## A crystal with a chosen linear thermal expansion coefficient at 300 K, picked from crystals of space group P4/nmm that contain silicon

Search over 9 crystals of space group P4/nmm that contain silicon for a linear thermal expansion coefficient at 300 K of 19.59 ×10⁻⁶/K, within 0.50 ×10⁻⁶/K. Method: PBEsol. Program: VASP. One candidate per run. Formation energy for each candidate, from earlier calculations:

\begin{tabular}{lr}
\hline
candidate & formation energy (eV/atom) \\
\hline
ZrSiS & -1.3430 \\
TiSiSe & -0.9611 \\
ZrSiSe & -1.1803 \\
NaAlSi & -0.0937 \\
NaInSi & 0.0503 \\
TaSiAs & -0.5854 \\
MoSiAs & -0.3364 \\
ZrSiO & -1.9155 \\
TaSiGe & -0.3798 \\
\hline
\end{tabular}

Among crystals of space group P4/nmm that contain silicon, those with a higher formation energy mostly have a larger linear thermal expansion coefficient at 300 K. The search uses this.

The first candidate is ZrSiS. Its linear thermal expansion coefficient at 300 K is 7.77 ×10⁻⁶/K. Too low. Next is a crystal with a higher formation energy, NaAlSi at −0.0937 eV/atom. Result: 19.33 ×10⁻⁶/K. This is the crystal searched for. The search ends.